At what share of Ge replaced by Si does the volume per atom of CaGe2 (CdI2 type) reach 21.7 Å³, to within 0.1 Å³? We answer this with calculations using PBE in GPAW 26.7.0. The setting cannot be varied freely here, because results can be obtained at 0, 16.7, 50, 83.3 and 100 % and at no other values.

A first calculation at 0 % yields 23.7 Å³. The first run sat at the very edge of the available settings, and its value came out too high. That leaves only one direction in which to move, so the next run uses 50 %. The result is 22.7 Å³. A linear estimate from the last two points puts the target at roughly 100 %, so the next run is at 100 %, the nearest setting we can use. It yields 21.7 Å³. Since this is close enough to the target of 21.7 Å³, no further runs are needed.